**Finding a crystal with a chosen maximum atomic spin moment among crystals of two elements**

Calculations with optB86b-vdW in VASP are made for one candidate after another, to find which of 10 crystals of two elements has a maximum atomic spin moment of 1.73 μB within 0.08 μB. The structures used were those relaxed previously with PBEsol, a separate method. For each candidate, previous calculations provide the density of states near the Fermi level, as shown below.

| candidate | DOS within 0.2 eV of the Fermi level (states/eV per atom) |
|---|---|
| MnPt3 (Cu3Au type) | 0.81 |
| Fe3Si (P6_3/mmc) | 1.19 |
| Fe3Ge (P6_3/mmc) | 0.70 |
| MnTe (wurtzite) | 0.72 |
| CoRh2 (fluorite) | 1.90 |
| RuRe (CsCl type) | 1.77 |
| FeCo (Cmmm) | 0.93 |
| Mn3Fe4 (R-3m) | 1.16 |
| Fe2Pt (R32) | 1.07 |
| CoAg (WC type) | 1.14 |

Earlier results for crystals of two elements show that those with a higher density of states near the Fermi level mostly have a smaller maximum atomic spin moment. This guides the choice of candidates.

1. For the first candidate, MnTe, the maximum atomic spin moment is found to be 4.27 μB.
2. The value lies above the target. The next candidate has a higher density of states near the Fermi level: RuRe, at 1.77 states/eV per atom, which gives 0.24 μB.
3. The value lies below the target. The next candidate has a lower density of states near the Fermi level: Fe3Si, at 1.19 states/eV per atom, which gives 1.55 μB.
4. Drawing a straight line through the two latest results gives a density of states near the Fermi level of about 1.11 states/eV per atom. CoAg, with 1.14 states/eV per atom, is closest among those left and yields 1.73 μB.

With the target at 1.73 μB, this result is close enough, and the search concludes with this crystal.